### A target band gap among crystals of space group R3m that contain oxygen

This section describes a search over 9 crystals of space group R3m that contain oxygen. The target is a band gap of 0.481 eV, with a tolerance of 0.100 eV, and each band gap is computed with PBEsol in SIESTA 5.4.2, one candidate at a time. Before these calculations, the structures were relaxed with a different method, LDA.

The table below lists the mean atomic mass of each candidate, which is already known.

```
candidate	mean atomic mass (u)
CaPt3PbO8	73.89
BaCaPt3O8	68.51
Sc3PO7	25.26
SrCaPt3O8	64.69
NiPdSeO	65.02
CuPdSeO	66.23
ScZnInO4	41.31
Ga3PO7	32.01
CaMgPt3O8	59.82
```

In crystals of space group R3m that contain oxygen, as earlier results show, the band gap mostly decreases as the mean atomic mass becomes higher. This served as our guide in the search. Our first candidate, SrCaPt3O8, gives a band gap of 0.728 eV. The result is above the target. We therefore pick BaCaPt3O8, whose mean atomic mass is higher at 68.51 u, and obtain 0.445 eV. Since this crystal meets the target, we stop here.